## Searching crystals of space group Amm2 for a wanted mean nearest-neighbour distance

Here we ask which of 12 crystals of space group Amm2 comes within 0.0300 Å of a mean nearest-neighbour distance of 2.5052 Å. Calculations with PET-OMat-S in UPET are run for one candidate after another.

We already know the mean atomic mass of all candidates, as the following table shows.

```
candidate	mean atomic mass (u)
AgAu2Pt3	181.2
Ta3WMo2	153.1
Si6GeSn	45.0
Ba2VSbO6	54.3
Nb2Co3Mo3	81.3
KScSn2O6	41.7
CsBC7	25.3
RhRu11	101.2
ZrHf2Cr3N6	57.4
YbBiSb	167.9
Mn3Co3Ge2	60.9
Ta2WCN2	97.6
```

We can use what earlier results tell us about crystals of space group Amm2. In these, the ones with a higher mean atomic mass mostly also have a larger mean nearest-neighbour distance, and this steers the search. We begin with Ta3WMo2, which gives 2.7447 Å. Too high. The next candidate should have a lower mean atomic mass, so we pick RhRu11, with 101.2 u, and get 2.6502 Å. That is too high, so next we take a crystal with a lower mean atomic mass: Nb2Co3Mo3, whose mean atomic mass is 81.3 u. It gives 2.5747 Å. A straight line through the last two results puts the target at a mean atomic mass of about 63.0 u. Of the candidates left, Mn3Co3Ge2 comes nearest (60.9 u), and it gives 2.5180 Å. That makes this crystal the one we wanted, and the search is done.